Calculations with PET-OMAD-S in UPET 0.3.1 were used to determine at which share of Zn replaced by Hg the longitudinal speed of sound of ZnSe (zinc blende) came to 3.829 km/s, within 0.060 km/s. Runs could be performed only at 0, 25, 50 and 75 %.

The first value obtained, at 50 %, was 3.467 km/s. The value lay below the target, but one run did not indicate the direction of change. A second run at 0 % gave 4.312 km/s. A straight line through the last two runs reached the target at about 29 %. The nearest available setting was 25 %, which gave 3.836 km/s. That value was close enough to 3.829 km/s, and no further runs were made. In total the search took three runs.